**Finding a crystal with a given density of states near the Fermi level among crystals that contain tungsten**

We have 9 crystals that contain tungsten. We want one with a density of states near the Fermi level of 0.28 states/eV per atom, give or take 0.02 states/eV per atom. Each candidate is calculated separately with PBEsol in VASP. Before we start, let us look at what is known. Earlier calculations provide the volume per atom of each candidate. The table lists them.

```
candidate,structure,volume per atom (Å³)
AgIr2W,P4/mmm,15.119
TaWMoP3,Cm,14.627
NiPtW2,Pmmm,14.134
Ta3W4,I4mm,16.814
Nb5W3,Cmm2,16.711
TiAl3Co3W,R-3m,12.859
ZrTiW2C4,C2/m,10.706
TaNbW2C2N2,Pmm2,10.493
TaWSi,P3m1,16.267
```

The volume per atom is a good guide here. For crystals that contain tungsten, earlier results show that a larger volume per atom mostly means a higher density of states near the Fermi level. We choose candidates with this in mind. We start with NiPtW2. The calculation gives 0.80 states/eV per atom. The result is above what we want. We turn to TaNbW2C2N2, which has a smaller volume per atom of 10.493 Å³. Its calculation gives 0.14 states/eV per atom. A linear estimate from the last two results places the target near a volume per atom of 11.265 Å³. The closest remaining candidate is ZrTiW2C4, at 10.706 Å³, giving 0.31 states/eV per atom. After three runs, the search has not found the crystal it was looking for. The search rule and the results so far both point to a volume per atom between 10.493 Å³ and 10.706 Å³. We checked the remaining candidates against this range. None of them falls inside it. For comparison, the closest result was 0.31 states/eV per atom, for ZrTiW2C4.